**Finding the biaxial strain in the (001) plane that gives LiGaSeS (I2_12_12_1) a chosen density**

Using HSE06 in the unnamed code, we look for the biaxial strain in the (001) plane at which LiGaSeS (I2_12_12_1) has a density of 3.648 g/cm³, give or take 0.004 g/cm³. Only the settings -1.5, -0.75, 0, +0.75 and +1.5 % can be used for runs.

At 0 %, the first calculation gives 3.602 g/cm³. The current value is too low. Since stretching a crystal usually lowers its density, the next setting has to lie on the side that corrects this, which is -1.5 %. It gives 3.648 g/cm³. Since this is close enough to 3.648 g/cm³, within the tolerance, no further runs are needed. The search took two runs in total.